### The effective electron mass of W2Se3S (single layer) as a function of share of W replaced by Mo

Calculations with GLLB-SC in GPAW 26.7.0 serve to establish the share of W replaced by Mo at which W2Se3S (single layer) attains an effective electron mass of 0.44 mₑ, within 0.01 mₑ. The calculations used structures previously relaxed with r2SCAN. The available runs are restricted to the settings 0, 25, 50, 75 and 100 %.

The initial run is made at 50 % and gives 0.40 mₑ. As the value is too low and its dependence on the setting is not yet known, the next run is placed at 25 %. It gives 0.37 mₑ.

The last two results, joined by a straight line, reach the target at roughly 83 %. At 75 %, the nearest available setting, the result is 0.44 mₑ. This meets the target within the tolerance, and the search is concluded.

The following table summarises every run in the order in which it was carried out.

```
share replaced (%)  electron mass (mₑ)
50                                0.40
25                                0.37
75                                0.44
```